The task is to find the biaxial strain in the (0001) plane for which the mean nearest-neighbour distance of Al (hcp) equals 2.8358 Å, allowing 0.0030 Å. Runs are done with rVV10 in VASP. Possible settings for the runs: -1, -0.5, 0, +0.5 and +1 % only.

Run 1, at −0.5 %, gives 2.8196 Å.

As the value is too low and stretching a crystal usually moves its atoms apart, the search moves to +0.5 %. This gives 2.8479 Å.

Drawing a straight line through the last two points puts the target near +0.07 %. The closest setting on offer is 0 %. Result: 2.8337 Å.

Target reached: 0 % gives 2.8337 Å. Search finished after three runs.

All runs described above are listed below in the order in which they were made.

```
strain (%),mean nearest-neighbour distance (Å)
-0.5,2.8196
0.5,2.8479
0,2.8337
```